Calculations with PBEsol, performed in VASP 6.6.1, are used to locate the share of Ni replaced by Cu at which NiS (NiAs type) has a distance to the site's neighbours of 2.4250 Å, within 0.0030 Å. Calculations are available only at the following settings: 0, 5.56, 8.33 and 16.67 %.

Starting at 0 % gives a value of 2.3900 Å. The search began at the very edge of the available settings, and that first result fell short. The next step was therefore 8.33 %, and it produced 2.4379 Å.

Drawing a straight line through the last two points places the target near 6.1 %. The run is made at 5.56 %, the nearest possible setting, and returns 2.4243 Å. With this result inside the tolerance, the search is complete after three runs.

The following table summarises each of these runs in turn, from the first to the last.

| share replaced (%) | mean distance to neighbours (Å) |
|---|---|
| 0 | 2.3900 |
| 8.33 | 2.4379 |
| 5.56 | 2.4243 |